Using PBEsol in Quantum ESPRESSO, we determine at which pressure the density of Ti2SnPbO6 (P4/mmm) comes to 7.24 g/cm³, within 0.01 g/cm³. Keep in mind that runs exist only for 0, 1.5, 3 and 4.5 GPa, so the answer must be one of these settings.

The first run, at 0 GPa, gives 7.19 g/cm³. The value so far is too low. Since pressure raises the density, the next setting to try is 3 GPa, which gives 7.30 g/cm³.

A linear estimate from the last two results puts the target near 1.4 GPa. We run the closest available setting, 1.5 GPa, and obtain 7.24 g/cm³. This is within the tolerance, so the search ends here.